Dependence of the volume per atom of EuIn2As2 (P6_3/mmc) on strain along [1-100] under uniaxial stress

The aim is to find the strain along [1-100] under uniaxial stress at which EuIn2As2 (P6_3/mmc) has a volume per atom of 27.106 Å³ within 0.020 Å³, using PBEsol calculations in the unnamed code. Runs are available only at -1, 0, +1 and +2 %.

At 0 %, the starting point, the result is 26.878 Å³.

The result so far is too low. Since stretching a crystal usually gives it more volume, the next run uses +1 %, which gives 26.986 Å³.

From the last two runs, a straight line places the target at roughly +2.1 %, so the nearest available setting, +2 %, is run next and gives 27.099 Å³.

The search is complete after three runs, since this value is within the tolerance.

The runs described above are summarized below in chronological order.

| strain (%) | volume per atom (Å³) |
|---|---|
| 0 | 26.878 |
| 1 | 26.986 |
| 2 | 27.099 |